## Target band gap within a set of crystals of three elements

The aim is to find which of 13 crystals of three elements has a band gap of 0.700 eV, to within 0.100 eV. The band gap is calculated for one candidate at a time with LDA in GPAW with local orbitals. The crystal structures were relaxed beforehand with PBEsol, a different method from the one used for the values here.

For each candidate, the mean atomic mass is available in advance, as follows.

| candidate | mean atomic mass (u) |
|---|---|
| Si2GeO6 (C2) | 25 |
| Al2CuSn (P4mm) | 59 |
| LiIO3 (P6_3) | 36 |
| MgZnS2 (P3m1) | 38 |
| GaInTe2 (I4/mcm) | 110 |
| NaNO3 (R-3c) | 17 |
| HfSi5N8 (R-3m) | 31 |
| MgCd2S3 (P3m1) | 58 |
| LiGaTe2 (I-42d) | 83 |
| PdSnTe2 (P2_1/m) | 120 |
| GaInTe2 (I4cm) | 110 |
| CaZn2P2 (P-3m1) | 47 |
| Si5SnN8 (R-3m) | 27 |

Among crystals of three elements, a higher mean atomic mass has mostly gone with a smaller band gap in earlier results. This trend is used to choose which candidate to try. A first calculation, for NaNO3, returns 2.869 eV. Since the result is above the target, Al2CuSn is chosen next for its higher mean atomic mass of 59 u. Its result is 0.000 eV. Linear estimate from the last two results: mean atomic mass about 49 u. Closest remaining candidate: CaZn2P2, at 47 u. Result: 0.730 eV. This crystal is therefore the one being looked for.